The goal is a mean nearest-neighbour distance of 2.3717 Å for Ga6AsP5 (P-4m2), with a tolerance of 0.0002 Å, and the setting we vary is the strain along [100] under uniaxial stress. Each run is a PET-MAD-S 1.6 calculation in UPET 0.3.1. We can only run the calculation at a fixed set of settings, namely -1, -0.5, 0, +0.5 and +1 %.

Starting at 0 %, the result is 2.3702 Å. The value so far is too low. We know that stretching a crystal usually moves its atoms apart, so the next setting should lie on the side that corrects this. That points to +0.5 %, which gives 2.3711 Å. A straight line through the last two results hits the target at roughly +0.83 %. The nearest setting to that is +1 %, which gives 2.3717 Å. So the result falls within the tolerance, and the search is finished after three runs.